At which pressure does the lattice parameter c of TaNb2VO10 (Pm) come to 12.88 Å, within 0.01 Å? The search answers this with PBE calculations in VASP. Calculations are available only at 0, 1.5, 3, 4.5 and 6 GPa.

The search starts at 0 GPa. The result is 12.96 Å. A result that is too high calls for a change of setting. The change is chosen because pressure usually shortens the lattice parameters. 1.5 GPa is taken next. It yields 12.92 Å.

A straight line through the last two runs reaches the target at about 3.0 GPa. The nearest available setting is 3 GPa. It gives 12.88 Å. The target of 12.88 Å is reached within the tolerance. The search ends after three runs.

The following table repeats the runs from the text. Their order matches the order in which they were made.

| pressure (GPa) | c (Å) |
|---|---|
| 0 | 12.96 |
| 1.5 | 12.92 |
| 3 | 12.88 |